We look for the biaxial strain in the (0001) plane that gives GeSiC2 (P-6m2) a density of 3.46 g/cm³, within 0.01 g/cm³. Each run is an r2SCAN+rVV10 calculation in VASP. The available settings are -0.75, 0, +0.75 and +1.5 %. No other values can be used.

The first run is at 0 %. It gives 3.42 g/cm³.

The current value is too low. Because stretching a crystal usually lowers its density, the next setting is -0.75 %. This run gives 3.46 g/cm³.

This is close enough to 3.46 g/cm³. We stop after two runs.